One at a time, 11 crystals that contain manganese are calculated with PBE in VASP until one reaches a maximum atomic spin moment of 3.43 μB, within 0.07 μB. The table lists the volume per atom for each candidate, taken from earlier calculations.

| candidate | structure | volume per atom (Å³) |
|---|---|---|
| Mn2BiCl | P-6m2 | 23.8 |
| La3MnNi2Si7 | Amm2 | 18.0 |
| MnMoPb4 | P6_222 | 23.5 |
| V2Mn3Ga6 | Pmmn | 14.7 |
| K3MnPb4 | Pmmn | 39.6 |
| MgMnTe2 | Pmn2_1 | 33.3 |
| SrCaMn2Bi4 | P4mm | 28.9 |
| Mn3Al10Ga2 | Cm | 14.6 |
| LiScMn2O4 | P4/mmm | 10.6 |
| MgMn6Ga2Sn4 | P6/mmm | 16.8 |
| MnPt3O8 | C2/m | 10.7 |

Among crystals that contain manganese, earlier results link a larger volume per atom to a larger maximum atomic spin moment in most cases. The search uses this.

First calculated is La3MnNi2Si7: 2.39 μB. Below the target. Next is SrCaMn2Bi4, whose volume per atom is larger at 28.9 Å³, giving 3.78 μB. The last two results, joined by a straight line, place the target at a volume per atom of about 26.2 Å³. Mn2BiCl, at 23.8 Å³, is nearest and gives 4.05 μB. Against the rule of thumb, Mn2BiCl lands further from the target. The volume per atom alone does not decide the outcome, and the search continues. Since the result lies above the target, MnMoPb4 comes next, with a smaller volume per atom of 23.5 Å³. Its value is 3.44 μB. That matches the target of 3.43 μB, so this is the crystal sought. The search ends after four runs.